## Searching crystals of space group Pnma for a chosen net spin moment per atom

Which of 10 crystals of space group Pnma has a net spin moment per atom of 0.492 μB, within 0.100 μB? We answer this by calculating the net spin moment per atom with PBE+U in VASP, one candidate after the other. For each candidate, the volume per atom is already available from earlier calculations. The values are as follows.

```
candidate	volume per atom (Å³)
EuGaIn4Au	25.3
SrCrSbO4	17.1
TiMnAgO4	12.4
CsVO2F2	21.9
Gd3CoGe2	23.2
MgVAgO4	12.5
VTlNiO4	11.3
YNiO3	10.9
GdAuAs	21.7
MgFeSiO4	11.1
```

For crystals of space group Pnma, earlier results suggest that the net spin moment per atom is mostly larger when the volume per atom is larger. The choice of candidates follows this trend.

Our first calculation, for GdAuAs, gives a net spin moment per atom of 2.417 μB. That is too high, so the next candidate has a smaller volume per atom: MgVAgO4, with 12.5 Å³. It gives 0.000 μB. Too low, so we choose a larger volume per atom. The next candidate is SrCrSbO4 (17.1 Å³), which gives 0.429 μB. Since this matches 0.492 μB within the tolerance, the search ends with this crystal.